The target is a bulk modulus of 54 GPa, within 7 GPa, among 13 crystals that contain germanium. Calculations with SevenNet-0 in SevenNet 0.13.0 were done for one candidate at a time. Values of the volume per atom from earlier calculations are available for all the candidates and are listed in the table.

| candidate | structure | volume per atom (Å³) |
|---|---|---|
| Si5GeSn2 | Cmm2 | 23.9 |
| Si3Ge5Sn2 | P3m1 | 24.8 |
| Si7Ge4Pb | Cm | 23.2 |
| Si3Ge8Sn6C3 | Pm | 22.1 |
| GeO2 | P3_221 | 14.3 |
| MgGeO3 | Cm | 11.3 |
| HfIn2GeO7 | Cm | 14.5 |
| MgGeN2 | P2_1/c | 12.6 |
| ZrSiGeSnO8 | Pm | 10.8 |
| KGeI2Br | P4/mmm | 38.7 |
| Ti3V3Si2Ge | P-6 | 14.6 |
| GeSe | rock salt | 23.2 |
| HfSiGe2O8 | Pmmm | 10.1 |

Earlier results for crystals that contain germanium show that those with a larger volume per atom mostly have a lower bulk modulus, and this was used to guide the choice of candidates.

I began with Ti3V3Si2Ge, which gives 161 GPa. Since the result is too high, I moved to Si3Ge5Sn2, whose volume per atom is larger at 24.8 Å³, and this gives 56 GPa. The result is within the tolerance of the target, which means this is the crystal being looked for. The search took two runs.